This section identifies which of 10 films that contain arsenic has an ionisation energy of 5.108 eV, within 0.030 eV. We calculated candidates one by one with r2SCAN in VASP.

Earlier calculations give the band gap of every candidate. These values are listed below.

| candidate | crystal structure | film | band gap (eV) |
|---|---|---|---|
| Ga6Sb2AsP3(100) | C2 | 18.4 Å | 0.988 |
| In2AsN(100) | Pmn2_1 | 5.8 Å | 0.865 |
| Al3Ga2As5(11-20) | R3m | 8.0 Å | 1.423 |
| Ga3As2P(100) | I-4m2 | 8.0 Å | 1.326 |
| Al3Ga3Sb2As4(010) | Cm | 18.8 Å | 0.849 |
| Al4As3P(010) | Cm | 4.0 Å | 2.401 |
| Ga6SbAs5(10-10) | P31m | 6.1 Å | 0.947 |
| Cs4CdAsP(11-20) | R3m | 15.5 Å | 0.697 |
| GaInBiAs(11-20) | R3m | 8.8 Å | 0.810 |
| Al2In3As5(11-20) | R3m | 8.4 Å | 1.493 |

The choice of candidates followed a trend from earlier results for films that contain arsenic. In these, the band gap and the ionisation energy mostly rise together.

The first calculation, for Cs4CdAsP(11-20), gives 2.382 eV.

The value is too low. The next candidate, Al4As3P(010), has a larger band gap of 2.401 eV and gives 6.009 eV.

To lower the result, we chose Al2In3As5(11-20), whose band gap is smaller (1.493 eV). This gives 5.347 eV.

A straight line through the last two results points to a band gap near 1.165 eV. The nearest candidate left is Ga3As2P(100) (1.326 eV), and it gives 5.301 eV.

The value is too high. The next candidate, Ga6Sb2AsP3(100), has a smaller band gap of 0.988 eV and gives 5.047 eV.

The search ended without a match. From the results so far and the search rule, the wanted crystal should have a band gap between 0.988 eV and 1.326 eV. None of the untried candidates lies in this range. The closest result was that of Ga6Sb2AsP3(100), with 5.047 eV.